Which of the point defects in crystals that contain gallium has the wanted substitution energy

The task: among 13 point defects in crystals that contain gallium, find a crystal with a substitution energy of 0.905 eV, within 0.200 eV. VASP 6.6.1 with PBE calculates one candidate after another.

We know the change in volume per atom of each candidate from earlier calculations, and the table shows these values.

| candidate | crystal structure | defect | change in volume (%) |
|---|---|---|---|
| GaInBAs3 | P3m1 | Sn-doped, cell of 24 atoms | 0.97 |
| AlGa5As6 | P3m1 | Pb-doped, cell of 36 atoms | 2.81 |
| Al3GaO6 | R-3 | Cd-doped, cell of 40 atoms | 2.78 |
| GaIn2As2P | P3m1 | Si-doped, cell of 24 atoms | −1.76 |
| Ga3SbAs2 | P3m1 | S-doped, cell of 36 atoms | −0.94 |
| AlGa3O6 | R3 | Ge-doped, cell of 40 atoms | 2.26 |
| GaAlN2 | Cm | As-doped, cell of 36 atoms | 4.77 |
| GaRu3 | P6_3/mmc | Si-doped, cell of 24 atoms | −0.63 |
| AlGa2Sb3 | Cm | Ge-doped, cell of 24 atoms | 1.20 |
| Al2Ga3As2P3 | Cm | Si-doped, cell of 30 atoms | −0.04 |
| V6GaSi | Pm-3 | Ge-doped, cell of 32 atoms | 0.54 |
| GaInAsN | R3m | C-doped, cell of 28 atoms | 0.05 |
| Nb3Ga | Pm-3n | W-doped, cell of 32 atoms | −0.46 |

Earlier results for point defects in crystals that contain gallium show that those with a larger change in volume per atom mostly have a higher substitution energy, and this guides the choice of the next candidate.

A first calculation for S-doped Ga3SbAs2 yields −0.568 eV.

Since the value is too low, we choose Ge-doped V6GaSi, with a larger change in volume per atom of 0.54 %. The calculation gives 0.492 eV.

From a straight line through the last two results, the target corresponds to a change in volume per atom of about 1.12 %. Of the crystals left, Ge-doped AlGa2Sb3 (1.20 %) fits best and returns 0.788 eV.

That matches the target of 0.905 eV, and the search stops after three runs.